Finding the share of Ga replaced by Sn that gives Al2Ga4AsP5 (Cm) a desired maximum gap near the Fermi level

We next determine the share of Ga replaced by Sn that gives Al2Ga4AsP5 (Cm) a maximum gap near the Fermi level of 0.728 eV, within 0.030 eV, through a series of PBEsol calculations in VASP. Runs are available at 0, 8.33, 12.5 and 25 % and at no other settings.

A first run at 12.5 % returns 0.867 eV. Since the result is too high and one run alone does not show the direction, a second run followed at 25 %. It yields 0.734 eV. This is close enough to 0.728 eV to satisfy the tolerance, and the search stops at this point.